**Finding the strain along [100] under uniaxial stress that gives Zr2HfPdSi4 (Pm) the density I want**

The question is at which strain along [100] under uniaxial stress the density of Zr2HfPdSi4 (Pm) reaches 7.047 g/cm³, within 0.004 g/cm³, and MACE-MPA-0 calculations in MACE 0.3.16 are used to find it. Runs are only possible at 0, +1.2, +2.4 and +3.6 %, so the answer has to come from one of those settings.

The search begins at 0 %, which gives 7.106 g/cm³.

Because stretching a crystal usually lowers its density, a result that is too high points toward +2.4 %. Running that setting gives 7.046 g/cm³.

This is close enough to the target of 7.047 g/cm³, and the search ends after two runs.

For exactly 7.047 g/cm³, the interpolation between runs points to roughly +2.36 %.